The question now is which of 12 zinc-doped crystals has a maximum gap near the Fermi level of 4.242 eV, to within 0.200 eV. I calculate the maximum gap near the Fermi level with r2SCAN in the unnamed code, one candidate at a time. From earlier calculations I already know the change in volume per atom of each candidate:

| candidate | crystal structure | defect | change in volume (%) |
|---|---|---|---|
| GaInAs2 | P3m1 | Zn-doped, cell of 32 atoms | -1.8 |
| Li2CdGeSe4 | I-42m | Zn-doped, cell of 40 atoms | -1.2 |
| TaInO4 | P2/c | Zn-doped, cell of 24 atoms | -1.5 |
| GaAlSb2 | R3m | Zn-doped, cell of 28 atoms | -0.5 |
| AlGa2P3 | P3m1 | Zn-doped, cell of 36 atoms | -0.2 |
| LaAlO3 | R-3c | Zn-doped, cell of 70 atoms | 1.0 |
| LiTaO3 | R3c | Zn-doped, cell of 40 atoms | 0.6 |
| GaInAsP | Cm | Zn-doped, cell of 36 atoms | -1.6 |
| Al2O3 | R-3c | Zn-doped, cell of 40 atoms | 1.3 |
| BaMgF4 | Cmc2_1 | Zn-doped, cell of 24 atoms | 0.6 |
| Ga3InN4 | P6_3mc | Zn-doped, cell of 32 atoms | 0.3 |
| Cu2O | Pn-3m | Zn-doped, cell of 48 atoms | 0.8 |

Among zinc-doped crystals, a larger change in volume per atom has mostly gone with a larger maximum gap near the Fermi level in earlier results, so I let that steer the search. I start with Zn-doped Ga3InN4, whose maximum gap near the Fermi level comes out at 1.361 eV. The result is too low. The next candidate should have a larger change in volume per atom, so I take Zn-doped Al2O3, with 1.3 %, and obtain 6.396 eV. Too high, then. I move to Zn-doped LiTaO3, whose change in volume per atom is smaller at 0.6 %, and get 2.667 eV. The value falls short, so I look for a larger change in volume per atom and pick Zn-doped LaAlO3, at 1.0 %. Its result is 4.308 eV. That meets the target 4.242 eV within the tolerance, so the search ends with this crystal.